This search covers 11 crystals of space group Pm that contain antimony and looks for a density of 5.58 g/cm³ within 0.30 g/cm³, using PBE as implemented in the unnamed code for one candidate after another.

The table below lists the mean atomic mass of each candidate, which is already known.

| candidate | mean atomic mass (u) |
|---|---|
| NiCu3Sb3As5 | 82.44 |
| Al2Ga2Sb3As | 79.20 |
| HfTa3Mn2Sb2 | 134.34 |
| In4SbAs2P | 95.23 |
| Li2Zn2GaSb | 56.02 |
| Al4SbAsP2 | 45.82 |
| Hf2Ta3CrSb2 | 149.42 |
| NaScBi2Sb2 | 121.57 |
| Al2In2SbAsP2 | 67.78 |
| AlInSbAs | 84.62 |
| Al2Ga2SbAs3 | 67.49 |

Earlier results for crystals of space group Pm that contain antimony show that those with a higher mean atomic mass mostly have a higher density. We use this to guide the choice among the candidates. We start with Al2Ga2SbAs3, which gives 4.46 g/cm³. Too low. The next candidate is NiCu3Sb3As5, with a higher mean atomic mass of 82.44 u, and it gives 6.91 g/cm³. Fitting a straight line to the last two results gives an estimated mean atomic mass of 74.32 u. Al2Ga2Sb3As, at 79.20 u, is the best match left. It yields 4.64 g/cm³. Closing this search with no result. The mean atomic mass we need lies between 79.20 u and 82.44 u, judging from the results and from the rule we used to choose candidates. There is no candidate left untried in that range. Our best result was 4.64 g/cm³, obtained for Al2Ga2Sb3As.